## A wanted elastic constant C11 within a set of crystals that contain gallium

Using VASP with LDA, we calculate the elastic constant C11 of one candidate at a time until one of the 10 crystals that contain gallium comes within 10.0 GPa of 335.5 GPa.

Before starting, it helps to look at what is already known. The mean nearest-neighbour distance of each candidate has been calculated before and is given below.

```
candidate   structure  mean nearest-neighbour distance (Å)
GaIn2P3         I-4m2                                2.441
Ga2InN3          P3m1                                1.966
Ga3As2P          P3m1                                2.384
Y2Al3GaN6        P3m1                                2.135
Al2GaInN4        P3m1                                1.916
Mg2GaAgTe4      I-42m                                2.662
GaBSb2           P3m1                                2.364
AlGa2N3          P3m1                                1.907
Ga2SbAs         P-4m2                                2.501
ScGa2N3          P3m1                                1.961
```

Among crystals that contain gallium, a larger mean nearest-neighbour distance has mostly gone with a lower elastic constant C11 in earlier results. This tells us where to look first.

The search starts at AlGa2N3, and the elastic constant C11 we obtain is 396.1 GPa. Since we are above the target, we move to a larger mean nearest-neighbour distance. The candidate is Ga2InN3 (1.966 Å), and it gives 304.8 GPa. A straight line through the last two results puts the target at a mean nearest-neighbour distance of about 1.946 Å. Of the candidates left, ScGa2N3 comes nearest, with 1.961 Å, and it gives 308.1 GPa. We fell short, so next comes Al2GaInN4, whose mean nearest-neighbour distance of 1.916 Å is smaller. Its result is 320.8 GPa. After four runs, the search ends without a match. The results so far, together with the rule that guided the search, place the wanted crystal at a mean nearest-neighbour distance between 1.907 Å and 1.916 Å, but none of the untried candidates falls in that range. The closest result was that of Al2GaInN4, at 320.8 GPa.